Finding the shear strain between [100] and [001] at which Ba2ZrTiO6 (P4/mmm) has the desired minimum direct gap

The aim is to find the shear strain between [100] and [001] at which the minimum direct gap of Ba2ZrTiO6 (P4/mmm) comes to 1.948 eV, within 0.005 eV. Calculations with PBE in CP2K are used for this. Structural relaxation had been carried out earlier with PBEsol, not with the method of these calculations. Runs can be carried out at the following settings only: 0, +1.2, +2.4 and +3.6 %.

Starting at 0 %, the result is 2.042 eV. The first value, obtained at the extreme setting, exceeds the target. Only one side is left open, and the next run, with +1.2 %, gives 2.022 eV.

The last step went the right way but not far enough, so the next run is at +2.4 %. It gives 1.990 eV. A straight line through the last two runs reaches the target at about +4.0 %. The nearest setting available is +3.6 %, which gives 1.951 eV. The target is 1.948 eV, and this result falls within the tolerance. The search ends after four runs.

The following table gives every run described so far, in order of execution.

| strain (%) | minimum direct gap (eV) |
|---|---|
| 0 | 2.042 |
| 1.2 | 2.022 |
| 2.4 | 1.990 |
| 3.6 | 1.951 |